**Search among crystals that contain indium for a target Young's modulus**

Which of 10 crystals that contain indium has a Young's modulus of 31.4 GPa, within 3.0 GPa? We calculate the Young's modulus for one candidate at a time, with SevenNet-0 in SevenNet 0.13.0.

For each candidate, the formation energy from earlier calculations is listed below.

\begin{tabular}{lr}
\hline
candidate & formation energy (eV/atom) \\
\hline
Al2GaIn2P5 (R3m) & -0.404 \\
LaIn2SiGe (I4mm) & -0.328 \\
ScInO3 (cubic perovskite) & -1.817 \\
In6Sb2AsP3 (Cm) & -0.151 \\
InCu4Au (F-43m) & -0.002 \\
Sc2Al3InCd3O12 (Cm) & -2.363 \\
In3Ag5O4 (C2/m) & -0.389 \\
InAg2Ge (P4/mmm) & 0.100 \\
Mg3ScAl3In2O12 (Cm) & -2.659 \\
In6AsP5 (R3) & -0.214 \\
\hline
\end{tabular}

For crystals that contain indium, earlier results link a higher formation energy mostly to a lower Young's modulus. The next candidate is chosen accordingly.

We start with Sc2Al3InCd3O12. Its Young's modulus comes out as 102.5 GPa. This is too high, so next is a crystal with a higher formation energy: Al2GaIn2P5, with -0.404 eV/atom. It gives 77.6 GPa. Above target. The next candidate, InCu4Au, has a higher formation energy of -0.002 eV/atom and gives 64.5 GPa. The result is above the target, so the next candidate has a higher formation energy. InAg2Ge, at 0.100 eV/atom, gives 7.2 GPa. With all four runs done, the search has not reached its target of 31.4 GPa. The formation energy sought should fall between -0.002 eV/atom and 0.100 eV/atom, as the results and the search rule indicate, but the untried candidates all lie outside that range. The closest value, 7.2 GPa, belongs to InAg2Ge.